### Finding the number of layers at which MoSeS (P6_3mc) reaches a target band gap

For MoSeS (P6_3mc), we look for the number of layers that brings the band gap to 0.85 eV, within 0.08 eV. The runs are done with r2SCAN+D3(BJ) in GPAW. Runs can only be done at 1, 2, 3 and 4 layers. Nothing in between is available.

The first run, at 4 layers, gives 0.00 eV. Run 1 was at an end of the available range. The value was too low. The search continues on the one remaining side. Setting 3 layers gives 0.17 eV. The last step went the right way but not far enough, so the next run is at 2 layers. It gives 0.82 eV. That is close enough to the target of 0.85 eV, so the search stops here after three runs.